At which thickness of a film with (110) faces does the density of states near the Fermi level of AlPt (CsCl type) come to 0.37 states/eV per atom, within 0.01 states/eV per atom? Calculations with r2SCAN, carried out in VASP 6.6.1, are used to answer this. Only the settings 4.3, 6.5, 8.6 and 10.8 Å are available for the runs.

Starting at 10.8 Å, the calculation gives 0.34 states/eV per atom. The first run, at the extreme setting, gave a value that was too low, which leaves only one direction open. The run at 8.6 Å comes next and yields 0.37 states/eV per atom. The result agrees with the target of 0.37 states/eV per atom within the tolerance, so the search is complete after two runs.